What strain along [010] under uniaxial stress puts the volume per atom of MgZnSiO4 (C2/m) at 10.541 Å³? Within 0.004 Å³ is good enough. We try settings one by one with rigid-ion Morse in LAMMPS. The choices are -3, -2, -1 and 0 %. Those are the only settings we can run.

We start at 0 %. That gives 10.576 Å³.

Our value is too high. Because stretching a crystal usually gives it more volume, the next step is -1 %. It gives 10.543 Å³. Close enough to 10.541 Å³. We can stop.